Calculations with PBEsol in VASP are used to find a suitable pressure for AlN (wurtzite). The target is a density of 3.54 g/cm³. The tolerance is 0.01 g/cm³. Calculations are restricted to the settings 0, 5, 10, 15 and 20 GPa.

At 0 GPa, the first run gives 3.25 g/cm³.

The value so far is too low. Since pressure raises the density, the next setting is taken from the side this points to. That setting is 10 GPa. It gives 3.40 g/cm³.

A linear estimate from the last two runs puts the target near 19.3 GPa. The closest setting that can be used is 20 GPa. It gives 3.54 g/cm³.

The target of 3.54 g/cm³ is reached within the tolerance. The search stops after three runs.

Each run of the workflow has one row in the table below. The rows keep the order of the runs.

```
pressure (GPa)  density (g/cm³)
0                          3.25
10                         3.40
20                         3.54
```